Among 12 crystals with the Heusler structure, the one with a minimum optical phonon frequency of 82.11 cm⁻¹ is to be found, to within 5.00 cm⁻¹. The candidates are calculated one at a time in the unnamed plane-wave code with PBEsol. The mean nearest-neighbour distance of each candidate is known from earlier calculations and is listed in the following table.

```json
[
  {"candidate": "Al2NiCu", "mean nearest-neighbour distance (Å)": 2.51},
  {"candidate": "Al2CoCu", "mean nearest-neighbour distance (Å)": 2.50},
  {"candidate": "MnGaCo2", "mean nearest-neighbour distance (Å)": 2.44},
  {"candidate": "LiSc2Rh", "mean nearest-neighbour distance (Å)": 2.81},
  {"candidate": "MnAlRu2", "mean nearest-neighbour distance (Å)": 2.56},
  {"candidate": "In2CoCu", "mean nearest-neighbour distance (Å)": 2.71},
  {"candidate": "Ac2ZnPb", "mean nearest-neighbour distance (Å)": 3.45},
  {"candidate": "MnAlNi2", "mean nearest-neighbour distance (Å)": 2.47},
  {"candidate": "Ga2CoCu", "mean nearest-neighbour distance (Å)": 2.51},
  {"candidate": "NiPd2Sn", "mean nearest-neighbour distance (Å)": 2.68},
  {"candidate": "AlGaRu2", "mean nearest-neighbour distance (Å)": 2.58},
  {"candidate": "TiNi2Pt", "mean nearest-neighbour distance (Å)": 2.54}
]
```

For crystals with the Heusler structure, the mean nearest-neighbour distance and the minimum optical phonon frequency have mostly moved in opposite directions in earlier results: a larger mean nearest-neighbour distance went with a lower minimum optical phonon frequency. The next candidate is chosen on this basis.

The calculation is first made for NiPd2Sn, giving 133.54 cm⁻¹.

A larger mean nearest-neighbour distance should bring the value down, so LiSc2Rh is chosen, with 2.81 Å. Its result is 151.14 cm⁻¹.

The rule of thumb does not hold for LiSc2Rh: its result has moved away from the target. Other factors besides mean nearest-neighbour distance must play a part, and the search is continued. A larger mean nearest-neighbour distance should bring the value down, so Ac2ZnPb is chosen, with 3.45 Å. Its result is 79.45 cm⁻¹.

This result lies within the tolerance, and the search among the crystals is stopped here after three runs.